This section searches 16 crystals of four elements for one with a Young's modulus of 52.82 GPa within 10.00 GPa. Each candidate's Young's modulus is calculated in turn with MACE-MPA-0, using MACE 0.3.16. The candidates and their volume per atom, as obtained in earlier calculations, are tabulated below.

| candidate | volume per atom (Å³) |
|---|---|
| TaNbMo2P4 (Pmm2) | 14.8 |
| Mg5TeSeS3 (Imm2) | 26.2 |
| Al2Ga2SbP3 (Pm) | 22.7 |
| SrCaBrCl3 (R3m) | 28.8 |
| Sc4CuAg3O8 (R-3m) | 14.0 |
| Ti2TaNbMo4 (P2_1/m) | 16.4 |
| BaSnSeO2 (P4/mmm) | 20.6 |
| LaEuAl6Ru4 (P6/mmm) | 18.0 |
| BaTi2SnO6 (Pmm2) | 15.2 |
| La2ScInO6 (P4/mmm) | 14.0 |
| Cd2BiAsTe6 (P31m) | 32.8 |
| ZnCd2CuO4 (P3m1) | 14.4 |
| Pt3IrSi2Ge2 (Pm) | 15.8 |
| Ta2W2CN3 (Fmm2) | 10.4 |
| RbK3Sn2I12 (P1) | 45.2 |
| TaNbMo2As8 (Pm) | 17.6 |

Among crystals of four elements, a larger volume per atom has mostly gone with a lower Young's modulus in earlier results. This trend is used to choose which candidate to try.

Starting with La2ScInO6 gives a Young's modulus of 193.63 GPa. With the value above the target, a candidate with a larger volume per atom is needed, and Mg5TeSeS3 (26.2 Å³) gives 45.29 GPa. With this the search is complete after two runs: this is the crystal required.